The question here is at which pressure the mean nearest-neighbour distance of Ga5Te3S2 (I4/mmm) reaches 2.6225 Å, to within 0.0040 Å. We answer it with PBE+D3(BJ) calculations in VASP. Keep in mind that the search is limited to the settings 0, 1, 2 and 4 GPa, because runs can only be carried out at these.

To start, we try 0 GPa, which gives 2.6518 Å.

The result so far is too high. Since pressure usually brings the atoms closer together, the next setting should lie on the side that corrects this, so we ran 2 GPa, which gave 2.6321 Å.

We moved in the right direction but stopped short of the target. Going on to 4 GPa gives 2.6138 Å.

No available setting gives a result within the tolerance. The neighbouring settings 2 GPa and 4 GPa bracket the target of 2.6225 Å, yet both miss it. Of the two, 4 GPa comes closest, at 2.6138 Å. Interpolating linearly between them, we would expect the target near 3.0 GPa.